Finding the biaxial strain in the (100) plane that gives SiO2 (C222_1) a target density

Using MACE-MPA-0 in MACE, we looked for the biaxial strain in the (100) plane at which the density of SiO2 (C222_1) equals 2.34 g/cm³ to within 0.01 g/cm³. Because runs can only be done at -4.5, -3, -1.5 and 0 %, the question has to be settled at one of these settings.

A first run at 0 % comes out at 2.10 g/cm³. Our current value is too low. Physics points the way here: stretching a crystal usually lowers its density. Following that, we moved to -1.5 % and obtained 2.18 g/cm³. The linear estimate from the last two runs is about -4.5 %. The closest setting we can use is -4.5 %, which yields 2.34 g/cm³. With that, the result sits within the tolerance of the target, and the search closes after three runs.